To find out at which strain along [0001] under uniaxial stress the volume per atom of MgScGaO4 (R3m) equals 11.772 Å³ to within 0.010 Å³, a series of PET-OMat-S calculations was run in UPET 0.3.1. Only the settings 0, +1.5, +3 and +4.5 % were available for the runs.

The first run, at 0 %, gives 11.618 Å³.

Physics gives a clear hint here: stretching a crystal usually gives it more volume. With the value too low, the next setting to try was +3 %, and it produced 11.773 Å³. This value is sufficiently close to the target, and so no further runs were needed.